## Finding the shear strain between [11-20] and [1-100] that gives BN (wurtzite) a target minimum direct gap

The question is which shear strain between [11-20] and [1-100] gives BN (wurtzite) a minimum direct gap of 10.962 eV, within 0.004 eV. Runs at several settings with DD-r2SCANH in VASP 6.6.1 answer it. These calculations start from structures that had already been relaxed with HSE06. For reference, the available settings are 0, +0.75, +1.5 and +2.25 %, and no others.

The first run, at 0 %, gives 10.971 eV. A value above the target at the outermost setting leaves settings on one side only. The next, +0.75 %, yields 10.961 eV. That is close enough to the target of 10.962 eV, and the search stops here. For reference, interpolating the results gives about +0.675 % as the setting for exactly 10.962 eV.